To find where the effective hole mass of SrTiO3 (I4/m) equals 2.139 mₑ within 0.009 mₑ, we vary the biaxial strain in the (001) plane and calculate each setting with PBEsol in VASP. We compute this quantity only at -2, -1, 0, +1 and +2 %.

A first calculation at 0 % gives 2.206 mₑ. This lies above the target, and one point cannot show how the value changes, so a second run follows at -2 %. It gives 2.135 mₑ.

This result lies within the tolerance, and the search ends. The runs, interpolated, reach precisely 2.139 mₑ at approximately -1.89 %.